## SiGe (zinc blende): setting the volume per atom by strain along [001] under uniaxial stress

The question is which strain along [001] under uniaxial stress brings the volume per atom of SiGe (zinc blende) to 22.17 Å³, within 0.02 Å³. Calculations with PBEsol in CP2K 2026.2 answer it. The set of possible settings is limited to 0, +1.2, +2.4 and +3.6 %.

First setting: +1.2 %. Result: 22.05 Å³.

So far the result is too low. Since stretching a crystal usually gives it more volume, the next setting is +3.6 %. It gave 22.31 Å³.

A straight line through the last two runs reaches the target near +2.3 %. The nearest available setting is +2.4 %. It gives 22.18 Å³.

This meets the target of 22.17 Å³ within the tolerance. The search stops after three runs.